The question addressed here is which biaxial strain in the (0001) plane gives ZnS (P6_3mc) a volume per atom of 19.62 Å³, to within 0.02 Å³. Runs are carried out with Stillinger-Weber in LAMMPS. It should be borne in mind that the workflow permits runs at -0.75, 0, +0.75 and +1.5 % alone.

At 0 %, the starting point, the result is 19.75 Å³. The value so far is too high. Since stretching a crystal usually gives it more volume, the next setting lies on the side this indicates, and -0.75 % gives 19.62 Å³. This falls within tolerance, so the search is complete after two runs.